# Selecting a crystal by Fermi velocity from a set of crystals of space group R3m that contain nitrogen

Which of 11 crystals of space group R3m that contain nitrogen has a Fermi velocity of 4.55 ×10⁵ m/s, to within 0.10 ×10⁵ m/s? We calculate the Fermi velocity for one candidate at a time, using LAK in VASP.

We start from what earlier calculations have already established, namely the mean nearest-neighbour distance of each candidate, given in the table that follows.

```
candidate	mean nearest-neighbour distance (Å)
ZrMoCN	2.2270
TaVCN	2.1262
VWCN	2.0781
TaNbCN	2.2041
ZrNbCN	2.2787
TaWCN	2.1524
HfTaCN	2.2419
ZrTaCN	2.2475
ZrTiCN	2.2288
ZrHfCN	2.3063
TaMoCN	2.1503
```

To guide the choice, we use what earlier results for crystals of space group R3m that contain nitrogen show, namely that a larger mean nearest-neighbour distance usually comes with a higher Fermi velocity.

1. The first candidate is TaMoCN, and its Fermi velocity comes out as 5.73 ×10⁵ m/s.
2. We are above the target and therefore move to a smaller mean nearest-neighbour distance. For VWCN, at 2.0781 Å, we find 4.55 ×10⁵ m/s.

With this result the search ends, since the crystal matches the target of 4.55 ×10⁵ m/s.